We are looking for a crystal with a density of states near the Fermi level of 0.501 states/eV per atom, give or take 0.010 states/eV per atom, among 8 crystals that contain zirconium. Each candidate is calculated in turn with PBE, using CP2K 2026.2.

Earlier calculations give the following values of volume per atom for the candidates.

| candidate | structure | volume per atom (Å³) |
|---|---|---|
| ZrMoSe5 | I4mm | 41.8 |
| Zr2Ag | I4/mmm | 21.6 |
| ZrTaC2 | R-3m | 12.0 |
| ZrTiN2 | P-6m2 | 11.0 |
| BaZrS2 | R-3m | 23.8 |
| ZrNbSiGe | Pmm2 | 17.9 |
| ZrTa3C4 | R-3m | 11.6 |
| ZrSeSN2 | I-4m2 | 16.4 |

Earlier results for crystals that contain zirconium show that those with a larger volume per atom mostly have a higher density of states near the Fermi level, which guides the choice here. Starting with ZrTaC2: 0.281 states/eV per atom. Too low. Moving to a larger volume per atom, we try BaZrS2 (23.8 Å³), which gives 0.502 states/eV per atom. That matches the target of 0.501 states/eV per atom. Search closed after two runs.